I went looking among 12 crystals of three elements for one with a maximum zone-centre phonon frequency without LO shift of 900.70 cm⁻¹ (tolerance 30.00 cm⁻¹), running UPET 0.3.1 with PET-OMat-S+D3(BJ) on one candidate after another. For each candidate, the mean nearest-neighbour distance is known from calculations done before:

| candidate | structure | mean nearest-neighbour distance (Å) |
|---|---|---|
| InAlSb2 | R3m | 2.7058 |
| SrReH9 | P6_3/mmc | 1.7707 |
| Hg6TeS5 | P31m | 2.5847 |
| AlB5P6 | Amm2 | 1.8810 |
| Y3Sc4N7 | C2/m | 2.2796 |
| NbAsP | C2/m | 2.5481 |
| GeSnS4 | P2/m | 2.4606 |
| WMoTe4 | C2/m | 2.7178 |
| HfNiSn | half-Heusler | 2.6170 |
| Sc3In2N5 | R-3m | 2.2682 |
| NaAgCl2 | R3m | 2.5989 |
| GaInSe3 | R3m | 2.5184 |

I chose with one rule in mind: for crystals of three elements, earlier results show the mean nearest-neighbour distance and the maximum zone-centre phonon frequency without LO shift mostly move in opposite directions, so a larger mean nearest-neighbour distance points to a lower maximum zone-centre phonon frequency without LO shift.

I started with Hg6TeS5, whose maximum zone-centre phonon frequency without LO shift came out at 271.91 cm⁻¹.

That was too low. I tried Sc3In2N5 next, with a mean nearest-neighbour distance of 2.2682 Å, which is smaller, and found 640.93 cm⁻¹.

As the last result was too low, the search moved to a smaller mean nearest-neighbour distance and took AlB5P6 (1.8810 Å), giving 1026.52 cm⁻¹.

I've now made three runs in total and found no crystal that fits. Given the rule I followed in choosing candidates, the results point to a mean nearest-neighbour distance somewhere from 1.8810 Å to 2.2682 Å, yet no remaining candidate sits in that interval. AlB5P6 came nearest, with 1026.52 cm⁻¹.